The question is at which thickness of a film with (010) faces the electron affinity of SiGeO4 (P2_1/c) comes to 5.06 eV, within 0.01 eV. The runs use r2SCAN+D3(BJ)-ATM in the unnamed code. Only the settings 4.4, 6.6, 8.7 and 10.9 Å can be computed.

Run 1 is at 8.7 Å. It gives 5.02 eV. Too low. With one run, the way to go is unclear. The second run, at 4.4 Å, gives 5.10 eV.

The results at 4.4 Å and 8.7 Å bracket the target. So 6.6 Å is next. Result: 5.06 eV. The result is close enough to the target. No further run is needed.